# Share of In replaced by Y required for a given formation energy of In2O3 (R-3c)

The task is to determine the share of In replaced by Y at which the formation energy of In2O3 (R-3c) reaches -3.68 eV/atom, within 0.10 eV/atom. This is addressed by calculations with MACE-MPA-0 in MACE 0.3.16. Calculations are available only at the following settings: 0, 25, 50, 75 and 100 %.

The starting point is 25 %. The result there is -2.20 eV/atom. With the value too high and only one run available, the correct direction is unknown. A run at 50 % gives -2.68 eV/atom. The last step went in the right direction but not far enough. The next run, at 75 %, gives -3.17 eV/atom. The direction was correct but the step too short. Continuing to 100 % gives -3.66 eV/atom. This is within the tolerance of the target, and the search ends.